For Ta2WMo2 (Fmmm), the biaxial strain in the (001) plane was sought at which the density equals 15.1 g/cm³, within 0.1 g/cm³. The answer was obtained from rSCAN calculations in VASP. No runs can be made at settings other than -1.5, 0, +1.5 and +3 %.

First, a run at 0 % was made, giving 14.8 g/cm³. The run so far gave a value that is too low, and stretching a crystal usually lowers its density. This points towards -1.5 %, which was run next and gave 15.1 g/cm³. This lies within the tolerance, and the search was stopped after two runs.